We have 10 crystals of four elements and want one with a minimum direct gap of 0.4 eV, give or take 0.1 eV. Each candidate gets its own MS2 calculation in GPAW. The atomic positions and cell shapes are relaxed beforehand with PBEsol. The mean atomic mass of every candidate is already known, as the table below lists.

```
candidate   structure  mean atomic mass (u)
AlGaAsP        Pmc2_1                  50.7
ZnCd2Te2Se       P3m1                 104.1
Al3Ga2InN6       P3m1                  34.9
ZrTiPb2O6        Pmm2                  64.9
KNa2TlF6        Fm-3m                  40.3
BaSrZr2O6      P4/mmm                  50.3
MgZnHg2Te4       Pmm2                 125.2
LiTa2AgO6          R3                  57.3
InAuAsCl          R3m                 105.5
HfTiSn2O8         P-1                  49.3
```

The search draws on a trend in earlier results for crystals of four elements. Those with a higher mean atomic mass mostly show a smaller minimum direct gap. The search starts with BaSrZr2O6. Its minimum direct gap is 3.9 eV. Since the value lies above the target, we choose InAuAsCl for its higher mean atomic mass, 105.5 u. Its result is 0.3 eV. The result meets the target of 0.4 eV, so this crystal is the answer.